# Data on ScInW2O8 (P-3m1): pressure and the resulting volume per atom

The volume per atom of ScInW2O8 (P-3m1) is to be brought to 15.8 Å³, within 0.1 Å³, by adjusting the pressure. Each setting is calculated with PBEsol using VASP 6.6.1. Calculations are available only at the following settings: 0, 2, 4, 6 and 8 GPa.

The first run, at 0 GPa, gives 17.8 Å³. As the result to date is too high, and because pressure lowers the volume per atom, the search moves to 4 GPa. This gives 16.4 Å³. The last two runs, joined by a straight line, point to about 5.7 GPa. The nearest setting that can be used is 6 GPa, giving 15.9 Å³. The result agrees with the target of 15.8 Å³ within the tolerance, so the search stops here.